At which strain along [001] under uniaxial stress does the density of GaNi2Bi (Pmc2_1) reach 10.572 g/cm³, within 0.004 g/cm³? Calculations with LDA in SIESTA 5.4.2 answer the question. Calculations are available only at -2.4, -1.2, 0, +1.2 and +2.4 %.

A first run at 0 % yields 10.585 g/cm³. So far the value is too high. It is known that stretching a crystal usually lowers its density, and this points to +1.2 % as the next setting. The calculation there gives 10.570 g/cm³.

This meets the target of 10.572 g/cm³ within the tolerance, which ends the search. An interpolation between runs places exactly 10.572 g/cm³ at about +1.04 %.